# TiSi (Cmmm) and its Fermi velocity: a scan of biaxial strain in the (010) plane

This entry records a search for the biaxial strain in the (010) plane that brings the Fermi velocity of TiSi (Cmmm) to 4.518 ×10⁵ m/s, with a tolerance of 0.010 ×10⁵ m/s. Each run uses PBE in FLEUR MaX-R8.1. These calculations start from structures that had already been relaxed with PBEsol. The settings open to calculation are limited to -1, -0.5, 0, +0.5 and +1 %.

The initial calculation, at 0 %, returns 4.408 ×10⁵ m/s. The result falls short of the target, and a second point is needed to see which way to go. At +0.5 % the value is 4.460 ×10⁵ m/s. On a linear estimate from the two latest runs, the target lies near +1.06 %. The nearest setting is +1 %, giving 4.520 ×10⁵ m/s. The result is within the tolerance, and no further runs are needed.